**A search among crystals of space group Cm for a given mean nearest-neighbour distance**

This search covers 14 crystals of space group Cm. We seek a mean nearest-neighbour distance of 3.010 Å within 0.030 Å. Each candidate is calculated in turn with r2SCAN in VASP.

Below, each candidate appears with its known mean atomic mass.

| candidate | mean atomic mass (u) |
|---|---|
| Si4Ge3SnPbC3 | 58 |
| Y2AlGaN4 | 41 |
| AlB5P2N4 | 17 |
| YSc4Al2N7 | 30 |
| Al5CuPt | 56 |
| AlIn4As3P2 | 77 |
| SiGe3 | 61 |
| Ca4I5Br3 | 86 |
| AlIn6As6P | 85 |
| ScZn2Al3O8 | 27 |
| MgTiSe3 | 62 |
| Y2Sc2AlInN6 | 41 |
| Si4GeSn3 | 68 |
| Ti2Al3Cu | 40 |

Earlier results for crystals of space group Cm show that a higher mean atomic mass mostly goes with a larger mean nearest-neighbour distance. This guides the choice.

A first calculation, for AlIn4As3P2, gives 2.520 Å. Below the target, the search moves to a higher mean atomic mass and takes Ca4I5Br3 (86 u). This gives 3.000 Å. The tolerance is met. The search is complete after two runs.